Biaxial strain in the (001) plane required for a given volume per atom in Cd2SeS (I2_12_12_1)

Target: volume per atom of Cd2SeS (I2_12_12_1) equal to 25.894 Å³, within 0.060 Å³. The biaxial strain in the (001) plane needed is found from Stillinger-Weber calculations in LAMMPS. No settings other than -2, -1, 0, +1 and +2 % can be run.

The search begins at 0 %, which gives 26.227 Å³.

The value so far is too high. Since stretching a crystal usually gives it more volume, the next setting was taken on the side this indicates: −2 %, which gave 25.572 Å³.

The last two runs, joined by a straight line, put the target near −1.0 %. At −1 %, the nearest available setting, 25.900 Å³ is obtained.

This falls within the tolerance, so no further settings were tried.